**Screening of crystals of three elements for a set density**

Rigid-ion Morse calculations in LAMMPS 22 Jul 2025 are run one candidate at a time to find which of 10 crystals of three elements has a density of 5.615 g/cm³, within 0.100 g/cm³.

Each candidate's mean atomic mass is known beforehand and shown in the table below.

| candidate | mean atomic mass (u) |
|---|---|
| BaSr5O6 (P-62m) | 56.0 |
| Mg3Zn2O5 (C2/m) | 28.4 |
| Zn2SiO4 (spinel) | 31.8 |
| Zr3TiO8 (P-43m) | 37.5 |
| Li4SnO4 (Cmcm) | 23.4 |
| SiGeO4 (Ima2) | 27.5 |
| Zr3SnO8 (Pm-3m) | 43.4 |
| Ba2SiO4 (I4/mmm) | 52.4 |
| SiSn3O8 (Cmmm) | 42.7 |
| Li2TiO3 (Immm) | 18.3 |

Among crystals of three elements, a higher mean atomic mass has mostly gone with a higher density in earlier results. The search uses this as a guide.

The search begins with Zr3SnO8, which gives 6.559 g/cm³. Zr3TiO8 follows, as its mean atomic mass of 37.5 u is lower and the last result was too high. The result is 5.612 g/cm³. Here the result falls within the tolerance, identifying this crystal as the one looked for.